The search covers 9 crystals of space group P3m1 that contain fluorine and stops at one whose density is 5.4 g/cm³, within 0.1 g/cm³. Calculations use PBE in VASP, one candidate per run. Already known for every candidate is the mean atomic mass, listed here:

```
candidate  mean atomic mass (u)
BaMnF2                    57.57
LiF2                      14.98
WCl3F2                    54.70
InH2F3                    28.97
Al3Si2F                   26.02
HfSiF                     75.19
Y2SiClF                   52.07
DyMgF                     68.60
TaF                       99.97
```

In crystals of space group P3m1 that contain fluorine, the density is mostly higher when the mean atomic mass is higher, as earlier results show. The search uses this trend to pick candidates.

For BaMnF2, the first candidate, the result is 5.0 g/cm³.

The result lies below the target. Next is DyMgF, whose mean atomic mass of 68.60 u is higher, and the calculation gives 5.4 g/cm³.

With this value inside the tolerance, the crystal is the one sought, and the workflow finishes after two runs.